Screening crystals that contain indium for a chosen minimum direct gap

Among 11 crystals that contain indium, I want the one whose minimum direct gap comes to 0.822 eV within 0.070 eV. The minimum direct gap is calculated with vdW-DF-cx in VASP, candidate by candidate. For each candidate the volume per atom is already known from earlier calculations, as follows.

```
candidate           volume per atom (Å³)
InP (zinc blende)                   25.6
AlGaInP3 (P3m1)                     22.1
GaInS2 (P6_3mc)                     23.7
Y2Sc2InN5 (C2/m)                    12.8
Al3InSb4 (Amm2)                     30.8
InAlN2 (R-3m)                       10.5
InCuO2 (R-3m)                       13.8
AlGa2InTe4 (P3m1)                   31.4
Ca2TaInO6 (P4/mmm)                  13.4
GaInSe2 (P6_3mc)                    26.8
Sc2Al2InN5 (C2/m)                   10.4
```

For crystals that contain indium, earlier results suggest that the minimum direct gap is mostly smaller where the volume per atom is larger. I pick candidates on that basis.

1. I start with Ca2TaInO6: 2.735 eV.
2. Too high. I switch to a larger volume per atom, choosing AlGa2InTe4 at 31.4 Å³: 0.598 eV.
3. Linear estimate: a volume per atom of about 29.5 Å³. Among the remaining crystals Al3InSb4 comes closest at 30.8 Å³. It gives 0.810 eV.

That is the one. I stop here.